Calculations with optB88-vdW, performed in VASP 6.6.1, are used to determine the biaxial strain in the (010) plane at which the mean nearest-neighbour distance of PdSe2 (P2_1/c) equals 2.450 Å to within 0.001 Å. Within this study, a crystal can be evaluated at -3, -2, -1 and 0 % only.

Starting at 0 %, one obtains 2.461 Å. So far the value is too high. It is known that stretching a crystal usually moves its atoms apart. The search therefore moves to -2 %, and the result is 2.450 Å. With this result inside the tolerance, the search is complete after two runs.